We want to know at what biaxial strain in the (0001) plane the band gap of BN (wurtzite) comes to 5.16 eV, give or take 0.01 eV. To find out, we run LDA in the unnamed code. The settings we are able to run are 0, +1, +2 and +3 %, and no others.

We start at 0 % and get 4.93 eV. The first run, at the outermost setting, gave a value that is too low. With that, the search can only move in one direction. Next comes +2 %, with a result of 5.09 eV.

The linear estimate from the last two runs is about +2.9 %. At +3 %, the nearest available setting, we get 5.16 eV. This is within the tolerance of the target, so the search stops here.